In this section, 10 crystals of three elements were searched for one with a volume per atom of 22.0 Å³ to within 0.6 Å³. The runs were made one after another with rVV10 in VASP. The table below lists the mean atomic mass of the candidates, which was known before the search began.

<table>
<tr><th>candidate</th><th>mean atomic mass (u)</th></tr>
<tr><td>Mo4Te7Se (P3m1)</td><td>113.00</td></tr>
<tr><td>Si2GeO6 (C2)</td><td>24.98</td></tr>
<tr><td>Hf2Si4C5 (R-3m)</td><td>48.12</td></tr>
<tr><td>GeSnSe2 (Pmn2_1)</td><td>87.32</td></tr>
<tr><td>AlGa2N3 (R3)</td><td>34.74</td></tr>
<tr><td>Al2PN (P3m1)</td><td>24.74</td></tr>
<tr><td>TaMoTe4 (P-6m2)</td><td>131.22</td></tr>
<tr><td>SnSeS (P2_1/m)</td><td>76.58</td></tr>
<tr><td>GePb3Se4 (C2/m)</td><td>126.26</td></tr>
<tr><td>TiGaCl6 (R3)</td><td>41.29</td></tr>
</table>

Earlier results for crystals of three elements had shown that those with a higher mean atomic mass mostly had a larger volume per atom, and this guided the choice. Starting with AlGa2N3, the calculation gave 11.6 Å³. Too low a value led to GeSnSe2, whose mean atomic mass of 87.32 u was higher. The calculation gave 27.0 Å³. A linear estimate from the last two results placed the target near a mean atomic mass of 70.25 u. The closest remaining candidate was SnSeS, with 76.58 u, which gave 25.4 Å³. By a linear estimate through the last two results, the target lay at a mean atomic mass of about 53.76 u. Of those not yet calculated, Hf2Si4C5, at 48.12 u, came closest. It gave 12.0 Å³. The search concluded after four runs without identifying the crystal. The interval from 48.12 u to 76.58 u was where its mean atomic mass should have fallen, as judged from the results and the rule that had directed the search. None of the untried candidates had a value in that range. The closest value recorded was 25.4 Å³, belonging to SnSeS.